Searching crystals that contain silicon for a given formation energy

The task is to find, among 10 crystals that contain silicon, one whose formation energy is -0.65 eV/atom to within 0.04 eV/atom. Each candidate is calculated separately with PBE in VASP 6.6.1.

From earlier calculations we know the volume per atom of each candidate. These values are collected below.

\begin{tabular}{lrr}
\hline
candidate & structure & volume per atom (Å³) \\
\hline
Si3Ge2Sn2C3 & P3m1 & 17.2 \\
SiGe2SnS5 & Cm & 22.4 \\
CoPdIr2Si8 & R-3m & 15.1 \\
SiPb3 & P3m1 & 36.9 \\
HfVW2Si4 & Pmm2 & 15.3 \\
Dy3Fe12Pd8Si6 & Fm-3m & 14.7 \\
Hf2SiGeO8 & C2/m & 10.8 \\
LaNi3Si2 & Imma & 14.8 \\
Co3IrSi4 & R3 & 11.6 \\
HfPtSi2 & Pmc2\_1 & 16.6 \\
\hline
\end{tabular}

Earlier results for crystals that contain silicon show that those with a larger volume per atom mostly have a higher formation energy. This guides the choice.

First, Si3Ge2Sn2C3 is calculated. The result is 0.47 eV/atom. Since the value is too high, we choose Hf2SiGeO8, whose volume per atom is smaller, at 10.8 Å³. Its result is -2.71 eV/atom. From a straight line through the two latest results, we expect the target near a volume per atom of 14.9 Å³. The nearest remaining candidate is LaNi3Si2, with 14.8 Å³, which gives -0.65 eV/atom. This is the crystal we were looking for, so the search ends here.